# Determination of the strain along [1-100] under uniaxial stress at which Zn5CdSe2S4 (P3m1) attains a specified volume per atom

This entry determines, by calculations with MACE-MPA-0+D3(BJ) in MACE 0.3.16, the strain along [1-100] under uniaxial stress that brings the volume per atom of Zn5CdSe2S4 (P3m1) to 21.58 Å³ within 0.01 Å³. The available runs are limited to the settings -0.8, 0, +0.8 and +1.6 %.

At 0 %, the starting point, the result is 21.46 Å³. The search has so far produced a value that is too low. Because stretching a crystal usually gives it more volume, it proceeds to +0.8 %, where the result is 21.52 Å³. A straight line through the last two runs reaches the target at about +1.60 %. The nearest available setting, +1.6 %, gives 21.58 Å³. This falls within the tolerance of the target, so the search ends.